Selecting from crystals of space group P-3m1 by their elastic constants C33

The task is to find, among 8 crystals of space group P-3m1, one whose elastic constant C33 is 281 GPa within 10 GPa. Candidates are calculated one by one with SevenNet-l3i5+D3(BJ), using SevenNet 0.13.0. Values of the formation energy, known from earlier calculations, are available for all candidates and are gathered below.

```
candidate     formation energy (eV/atom)
Mg2GeO4                          −2.3683
Sr5Ta2Nb2O15                     −3.0157
LaScF6                           −3.9919
CeCuSiH                          −0.5360
Al2Cd2Se5                        −0.6494
YScAl2O6                         −3.3067
GaInCu2O4                        −1.2026
HfSn4Se10                        −0.5654
```

In the search that follows, one guide is the trend seen earlier for crystals of space group P-3m1: where the formation energy is higher, the elastic constant C33 is mostly lower.

1. We begin with HfSn4Se10, which gives 30 GPa.
2. With the last value too low, Sr5Ta2Nb2O15 is taken next, as its formation energy (−3.0157 eV/atom) is lower. The calculation yields 188 GPa.
3. The result lies below the target. The next candidate therefore has a lower formation energy, namely LaScF6 at −3.9919 eV/atom, and gives 305 GPa.
4. Since the value exceeds the target, the search moves to YScAl2O6, whose formation energy of −3.3067 eV/atom is higher. Its result is 282 GPa.

With this result inside the tolerance, the search among the crystals stops here.